Which of the 11 crystals that contain niobium has an effective electron mass of 1.101 mₑ? A result within 0.080 mₑ is accepted, and the effective electron mass is obtained for each candidate separately from PBE calculations in VASP.

The table below lists the band gap of the candidates, taken from earlier calculations.

| candidate | band gap (eV) |
|---|---|
| Nb2O5 (Cm) | 2.5 |
| Na2TaNbSe6 (R3) | 0.7 |
| Nb3Al2GaN8 (Pm) | 1.7 |
| NbCuO3 (R-3c) | 0.3 |
| AgNbO3 (cubic perovskite) | 1.4 |
| K2NbSbO6 (Fm-3m) | 2.0 |
| NbGaC2 (R3m) | 0.4 |
| NbAgWO6 (R3) | 1.9 |
| Ba3Nb2PbO9 (P-3m1) | 2.4 |
| Rb3NbO8 (I-42m) | 2.8 |
| Li2Nb2CdO7 (I4/mmm) | 1.7 |

Earlier results for crystals that contain niobium show a tendency for a larger band gap to go with a larger effective electron mass, and this tendency guides the search. The first candidate chosen is NbGaC2. Its effective electron mass is calculated as 0.333 mₑ. Since the result falls short of the target, the next candidate should have a larger band gap. Nb3Al2GaN8 is chosen (1.7 eV), and 1.061 mₑ is obtained. The crystal sought has thus been found, after two runs.